## Finding the uniaxial strain along x that gives CuAu (P4/mmm) the right pressure

The question is which uniaxial strain along x gives CuAu (P4/mmm) a pressure of 1.5 GPa, within a tolerance of 0.3 GPa. Each step is a calculation with PBE, carried out in the unnamed plane-wave code. Runs are available at -3, -2.5, -2, -1.5, -1, -0.5, +0.5, +1, +1.5, +2, +2.5 and +3 % and at no other settings.

The first run, at +0.5 %, gives -0.7 GPa. So far the result is too low. Physics offers a guide here: stretching a crystal lowers the pressure in it. Following that hint, the next run uses -1.5 % and yields 2.3 GPa. A straight line through the last two runs reaches the target at about -0.97 %. The nearest available setting is -1 %, which gives 1.5 GPa. With that, the target of 1.5 GPa is met within the tolerance, and three runs turned out to be enough.